## Searching crystals of three elements for a target minimum direct gap

This part of the data set looks for a crystal among 16 crystals of three elements whose minimum direct gap is 1.82 eV, to within 0.20 eV. Candidates are calculated one after the other with r2SCAN+rVV10 in VASP 6.6.1. The geometries come from an earlier relaxation with r2SCAN and were kept as they were for the present calculations.

The following table lists the candidates together with their mean atomic masses, which were available beforehand.

\begin{tabular}{lr}
\hline
candidate & mean atomic mass (u) \\
\hline
TiWO5 (Pm) & 44.53 \\
LaCrSe3 (R-3c) & 85.56 \\
AlGaS3 (Cc) & 38.58 \\
LiLuO2 (I4\_1/amd) & 53.48 \\
Hf2TiO6 (P-3m1) & 55.65 \\
K2SnBr6 (P2\_1/c) & 75.15 \\
B3PN2 (Imm2) & 15.24 \\
Si2GeN4 (Imma) & 26.40 \\
Al3In5N8 (P3m1) & 47.94 \\
Rb2SnBr6 (Fm-3m) & 85.45 \\
MgCN2 (R-3m) & 16.08 \\
Nb2Pd3Te8 (Pbam) & 117.37 \\
SrZrO2 (R3m) & 52.71 \\
CaMgO2 (Pmmn) & 24.10 \\
MgHgSe2 (R3m) & 95.71 \\
ScInN2 (Pmmn) & 46.95 \\
\hline
\end{tabular}

Since earlier results for crystals of three elements show that those with a higher mean atomic mass mostly have a smaller minimum direct gap, the mean atomic mass served as a guide in choosing the next candidate. The search begins with K2SnBr6, and the calculation gives 2.20 eV. Being above the target, this calls for a higher mean atomic mass. The next candidate is therefore Rb2SnBr6, whose mean atomic mass of 85.45 u leads to 1.63 eV. With this the search ended, since this crystal meets the target of 1.82 eV, after two runs in total.